Hf3CN2 (P-3m1): setting the volume per atom by biaxial strain in the (0001) plane

For Hf3CN2 (P-3m1), we search for the biaxial strain in the (0001) plane that gives a volume per atom of 12.230 Å³, with a tolerance of 0.030 Å³. The calculations use PBE in GPAW. You can pick from -1.6, -0.8, 0, +0.8 and +1.6 %, and no other settings are possible for the runs.

The first setting is +1.6 %, which gives 12.344 Å³. We know that stretching a crystal usually gives it more volume. With the current value too high, that points towards +0.8 %, and the run there gives 12.213 Å³. This is within the tolerance of the target, so the search stops here. For the record, interpolation between runs gives about +0.904 % for exactly 12.230 Å³.